Tuning the mean nearest-neighbour distance of BeSe (zinc blende) by varying the pressure

The aim was a mean nearest-neighbour distance of 2.133 Å for BeSe (zinc blende), within 0.006 Å, by varying the pressure. Calculations used LDA in VASP. Only 0, 5, 10 and 20 GPa are available as settings for the runs.

We started at 0 GPa. This gives 2.205 Å. It is known that pressure usually brings the atoms closer together. The result so far was too high, so the next setting was 10 GPa. This gave 2.134 Å. This meets the target within the tolerance. The search required two runs.